To find the pressure that gives Zr3HfO8 (I-42m) a maximum zone-centre phonon frequency without LO shift of 714.8 cm⁻¹ (within 1.0 cm⁻¹), I ran a series of r2SCAN calculations in the unnamed plane-wave code. Only the following settings can be run: 0, 3, 6 and 12 GPa.

A first run at 0 GPa comes out at 708.5 cm⁻¹. At an end of the range, the first value was too low. There is nothing further out to try, so the search steps inward to 6 GPa, where the value is 720.1 cm⁻¹. The linear estimate from the last two runs is about 3.3 GPa. The nearest setting I can use is 3 GPa, and it gives 714.3 cm⁻¹. This result is close enough to 714.8 cm⁻¹, and the search ends after three runs.

Below is a summary of the runs discussed so far, listed in the order they were done.

| pressure (GPa) | max. phonon at Γ, no LO shift (cm⁻¹) |
|---|---|
| 0 | 708.5 |
| 6 | 720.1 |
| 3 | 714.3 |